Which of 12 crystals that contain yttrium has a density of states near the Fermi level of 0.424 states/eV per atom, to within 0.030 states/eV per atom? We calculate the density of states near the Fermi level with r2SCAN in GPAW, one candidate at a time.

The mean nearest-neighbour distance of each candidate is known from earlier calculations and is listed below.

| candidate | structure | mean nearest-neighbour distance (Å) |
|---|---|---|
| YSn2 | cubic Laves | 3.2398 |
| YMg2AsC | P4mm | 2.3276 |
| YGa2 | P6/mmm | 2.6700 |
| YSb | CsCl type | 3.2880 |
| YB2 | P6/mmm | 2.1732 |
| YMg2SbC | P4/mmm | 2.4572 |
| YRh | CsCl type | 2.9629 |
| YNi2Si2 | I4/mmm | 2.4419 |
| YTe | WC type | 3.1164 |
| Y3InP4 | Pm-3m | 2.8317 |
| YMgScOs | F-43m | 2.9779 |
| YCd3 | Fm-3m | 3.0811 |

A useful guide comes from earlier results for crystals that contain yttrium. Those with a larger mean nearest-neighbour distance mostly have a higher density of states near the Fermi level, so we pick candidates with this in mind.

Starting with Y3InP4, we obtain 0.155 states/eV per atom. Too low, then, and so the next candidate should have a larger mean nearest-neighbour distance. We take YTe (3.1164 Å) and find 1.321 states/eV per atom. A linear estimate from the last two results points to a mean nearest-neighbour distance of about 2.8974 Å. Of those left, YRh is nearest at 2.9629 Å. It gives 0.508 states/eV per atom. With three runs completed, the search has found nothing, and it is worth seeing why it stops. The rule guiding the search, applied to the results so far, calls for a mean nearest-neighbour distance between 2.8317 Å and 2.9629 Å when aiming at 0.424 states/eV per atom. No untried candidate falls between those values. The closest we came was 0.508 states/eV per atom, for YRh.